I wanted one of 10 films that contain phosphorus with an electron affinity of 3.63 eV, within 0.04 eV. The candidates were calculated one by one with HSE06@PBE in GPAW 26.7.0. The atomic positions and cells were relaxed with PBEsol first, and the calculations here were run on those structures. From earlier calculations we already know the band gap of every candidate:

```
candidate           crystal structure                    film  band gap (eV)
AlInP2(11-20)                    P3m1                  14.0 Å           1.97
Ga2InAsP2(010)                   Imm2                  18.0 Å           1.20
MgSiP2(110)                     I-42d                   4.1 Å           2.02
ZnSnP2(110)                     I-42d                   6.0 Å           0.68
B10Sb2P3N5(11-20)                   –  7 Å, Sb at the surface           1.23
GaIn2AsP2(010)                   Imm2                   6.1 Å           0.98
Al2GaIn2P5(010)                    Cm                   6.0 Å           1.25
Cd2PI(11-20)                     P3m1                  10.9 Å           1.75
AlGa2In3As3P3(010)                 Cm                  18.3 Å           1.42
Ga3AsP2(100)                   Cmc2_1                  11.6 Å           2.02
```

The earlier results for films that contain phosphorus point to a trend: a larger band gap mostly goes along with a smaller electron affinity. That's what guides the choice here. I started with ZnSnP2(110), which gives 4.94 eV. Since the result is above the target, I picked a crystal with a larger band gap, Ga3AsP2(100) with 2.02 eV, and got 3.64 eV. Ga3AsP2(100) comes out at 3.64 eV, which is close enough to 3.63 eV. The search took two runs.